For W3MoTe6Se2 (Pm), we look for the biaxial strain in the (001) plane at which the volume per atom equals 23.527 Å³ within 0.020 Å³. Each run uses PBE+D3(BJ) in GPAW. Our calculations admit no settings other than -1, -0.5, 0, +0.5 and +1 %.

We start the search at -1 %, which gives 23.373 Å³. The value so far is too low. Since stretching a crystal usually gives it more volume, the next run moves to 0 %, which gives 23.561 Å³. Since the target falls between the values at -1 % and 0 %, the next run goes to -0.5 %, which lies between them. We obtain 23.475 Å³. Both -0.5 % and 0 %, two adjacent settings, miss the tolerance, although their results enclose the target 23.527 Å³. The best available choice is 0 %, with 23.561 Å³. Linear interpolation between the two results gives about -0.20 % as the point where the target lies.